Among 8 films with (100) faces that contain sulfur, the one sought has a minimum direct gap of 1.334 eV, allowing 0.030 eV. Its minimum direct gap is obtained candidate by candidate with PBE in Quantum ESPRESSO.

Earlier calculations give the mean nearest-neighbour distance of each candidate, as listed below.

| candidate | crystal structure | film | mean nearest-neighbour distance (Å) |
|---|---|---|---|
| NaBiSeS(100) | Pmn2_1 | 8.4 Å | 2.810 |
| Zn4CdS5(100) | I-4m2 | 3.9 Å | 2.289 |
| Zr3S2O4(100) | – | 7 Å, S at the surface | 2.144 |
| Cd3TeSeS(100) | Imm2 | 8.9 Å | 2.616 |
| CdHgS2(100) | Pmn2_1 | 8.5 Å | 2.511 |
| In2SeS(100) | Pmn2_1 | 4.1 Å | 2.556 |
| Zn5TeSe2S2(100) | I-4m2 | 8.1 Å | 2.394 |
| PdPtS2(100) | P2/m | 9.2 Å | 2.300 |

For films with (100) faces that contain sulfur, earlier results show that the minimum direct gap is mostly smaller where the mean nearest-neighbour distance is larger. This rule guides which candidate comes next.

For Zr3S2O4(100), the first candidate, the calculation gives 1.404 eV. With the result too high, Zn4CdS5(100) is chosen for its larger mean nearest-neighbour distance of 2.289 Å. It returns 2.411 eV. The rule of thumb fails for Zn4CdS5(100), whose result moved away from the target. The search continues with this in mind, as mean nearest-neighbour distance is not all that matters. Since the result exceeds the target, Cd3TeSeS(100) follows, its mean nearest-neighbour distance being larger at 2.616 Å. The result is 1.142 eV. A straight line through the last two results puts the target at a mean nearest-neighbour distance of about 2.567 Å. Of the remaining candidates, In2SeS(100) comes nearest (2.556 Å) and gives 1.333 eV. With this result, the crystal sought has been found, and the search stops after four runs.